Searching crystals of four elements for a target mean nearest-neighbour distance

The question here is which of 16 crystals of four elements has a mean nearest-neighbour distance of 2.3771 Å, within 0.0300 Å, with the mean nearest-neighbour distance calculated for one candidate at a time at the PET-OMAD-S level in UPET 0.3.1.

The mean atomic mass of every candidate is already known and is listed in the following table.

```
candidate   structure  mean atomic mass (u)
Ga5SbAs2P2        R3m                 68.22
Sr2HfTiO6      P4/mmm                 49.76
TaNb2VC4        I-4m2                 58.22
YNbV5Sn6         Cmm2                 88.37
ZnCd2SeS2        Imm2                 72.22
B3SbAs2N2        P3m1                 41.51
Al2Ga2As3P         Pm                 56.14
TiTaWMo          Cmm2                127.15
Zn8TeSe3S4         Pm                 63.49
NbAu3Se2S2       Cmm2                113.23
KLaTi2O6       P4/mmm                 36.97
La2GaBiBr3     P4/mmm                113.75
ScAl2InN4        P4mm                 33.72
Hf2W2PbS6      P4/mmm                102.20
Al6Sb3AsP2         Cm                 55.34
MgGa2GeN4         I-4                 36.55
```

Earlier results for crystals of four elements show that those with a higher mean atomic mass mostly have a larger mean nearest-neighbour distance, and this trend guided the choice of candidates.

The first candidate is TiTaWMo, whose mean nearest-neighbour distance comes out as 2.6981 Å.

The value lies above the target, which points to a candidate whose mean atomic mass is lower. For Hf2W2PbS6, with 102.20 u, the result is 2.5021 Å.

A straight line through the last two points indicates a mean atomic mass of about 86.29 u, and YNbV5Sn6, whose mean atomic mass of 88.37 u is the nearest among the rest, returns 2.7823 Å.

The value for YNbV5Sn6 departs from the target rather than approaching it, a reminder that the mean atomic mass is not the only factor involved. Because the last value is too high, Sr2HfTiO6 is chosen next for its lower mean atomic mass of 49.76 u, yielding 2.1349 Å.

Drawing a straight line through the two most recent results places the target at a mean atomic mass of roughly 64.20 u, which leads to Zn8TeSe3S4 (63.49 u) and a result of 2.3643 Å.

The crystal thus satisfies the requirement, and the search concluded after five runs.